We want to know at which biaxial strain in the (001) plane the density of ReMoO6 (P4/mmm) comes to 5.735 g/cm³, allowing 0.010 g/cm³ either way. PBEsol calculations in VASP will tell us. You can only run the calculation at the following settings: 0, +0.8, +1.6 and +2.4 %.

The first run, at +1.6 %, gives 5.657 g/cm³. We move to 0 %, since the value so far is too low and stretching a crystal usually lowers its density. This run gives 5.825 g/cm³.

The linear estimate from the last two runs is about +0.86 %. Of the available settings, +0.8 % is nearest. It gives 5.740 g/cm³. We are within the tolerance now, so the search stops here after three runs.